## Control of the mean nearest-neighbour distance of BaSrHf2O6 (P4/mmm) by shear strain between [001] and [110]

Calculations with PBE in VASP were used to find the shear strain between [001] and [110] at which BaSrHf2O6 (P4/mmm) has a mean nearest-neighbour distance of 2.236 Å, within 0.001 Å. No setting other than 0, +2.25, +4.5 and +6.75 % is accessible to the calculations.

The starting point was 0 %, which gave 2.247 Å.

Starting at the limit of the range, the first run gave too high a value. The remaining settings all lie on one side of it. Of these, +4.5 % comes next. Its run gives 2.240 Å.

Drawing a straight line through the last two results gives about +7.1 % for the target. The closest setting available, +6.75 %, gave 2.236 Å.

This lies within the tolerance of the target value. No further runs are needed.

The following table summarizes every run in the sequence in which it was carried out.

| strain (%) | mean nearest-neighbour distance (Å) |
|---|---|
| 0 | 2.247 |
| 4.5 | 2.240 |
| 6.75 | 2.236 |